Screening crystals of three elements for a given volume per atom

Using VASP 6.6.1 with AM05, we calculate the volume per atom of 11 crystals of three elements one by one until one comes to 12.48 Å³, within 0.40 Å³.

The mean atomic masses of the candidates, known in advance, are:

| candidate | mean atomic mass (u) |
|---|---|
| La2SbO2 (I4/mmm) | 86.32 |
| CeRh3B2 (P6/mmm) | 78.41 |
| SrMn2P2 (P-3m1) | 51.89 |
| LaRuSi3 (I4mm) | 64.85 |
| BaZn2As2 (I4/mmm) | 83.59 |
| LaSbTe (P4/nmm) | 129.42 |
| PtTeSe (P3m1) | 133.88 |
| PbTiO3 (cubic perovskite) | 60.61 |
| BaMoO3 (cubic perovskite) | 56.26 |
| KNbO3 (cubic perovskite) | 36.00 |
| BPO4 (I-4) | 17.63 |

Among crystals of three elements, a higher mean atomic mass has mostly gone with a larger volume per atom in earlier results, and the search uses this as a guide.

Starting with CeRh3B2, we obtain 12.92 Å³. Too high. The next choice is LaRuSi3, whose mean atomic mass of 64.85 u is lower, and its result is 17.60 Å³. LaRuSi3 did not follow the expected trend: its result lies further from the target. Other factors besides the mean atomic mass matter, and the search continues. To bring the value down, the next candidate has a lower mean atomic mass. This is KNbO3 at 36.00 u, giving 12.70 Å³. This is within the tolerance, so this crystal is the one sought.